**Search over strain along [11-20] under uniaxial stress for a set minimum direct gap in Ca3P2 (P-3m1)**

The aim is to find the strain along [11-20] under uniaxial stress at which the minimum direct gap of Ca3P2 (P-3m1) reaches 2.59 eV, to within 0.02 eV. Calculations with G0W0@PBE in ABINIT 10.8.3 are used for this. Structures come from an earlier relaxation with PBEsol. The available settings are limited to -2, -1, 0, +1 and +2 %.

The first run, at 0 %, gives 2.46 eV. Too low, but a single run cannot show which way to go. A second run at -2 % gives 2.74 eV.

The straight line through the two most recent runs meets the target at about -0.9 %. At -1 %, the nearest setting, the result is 2.59 eV. The result is close enough to the target, and no further runs are needed.